## Debye temperature across crystals that contain calcium

Which of 8 crystals that contain calcium has a Debye temperature of 180.5 K, within 20.0 K? Candidates are calculated one at a time with optB88-vdW in CP2K 2026.2.

Previous calculations give these mean nearest-neighbour distances for the candidates.

| candidate | structure | mean nearest-neighbour distance (Å) |
|---|---|---|
| Ca6BiSbN2 | Fm-3m | 2.646 |
| Ca3Tl2Cd | P-3m1 | 3.332 |
| CaS | rock salt | 2.850 |
| CaSnO3 | cubic perovskite | 2.204 |
| CaCdAu2 | Heusler | 3.033 |
| SrCa2As2 | P-3m1 | 2.990 |
| SrCa3 | Cu3Au type | 3.980 |
| CaTiO3 | cubic perovskite | 2.099 |

Previous data on crystals that contain calcium link a larger mean nearest-neighbour distance to a lower Debye temperature in most cases, and that steers which candidate comes next.

The search starts with CaTiO3, whose Debye temperature comes out at 767.1 K. Above target, so the next pick is SrCa3, whose mean nearest-neighbour distance, 3.980 Å, is larger. Result: 178.2 K. Close enough to 180.5 K. This crystal is the one, found after two runs.